Search over biaxial strain in the (001) plane for a target density of ScGeSbTe4 (I-4m2)

Calculations (PET-OMAD-S, UPET 0.3.1) are used to find at which biaxial strain in the (001) plane the density of ScGeSbTe4 (I-4m2) equals 5.974 g/cm³, to within 0.020 g/cm³. Runs are possible only at the following settings: -1.5, -0.75, 0, +0.75 and +1.5 %.

A first run at 0 % gives 6.059 g/cm³. The value so far is too high. Since stretching a crystal usually lowers its density, the next setting was taken on the side this indicates: +1.5 %, which gave 5.897 g/cm³.

The linear estimate is about +0.79 %. Nearest setting: +0.75 %. Result: 5.977 g/cm³. This falls within the tolerance, so no further settings were tried.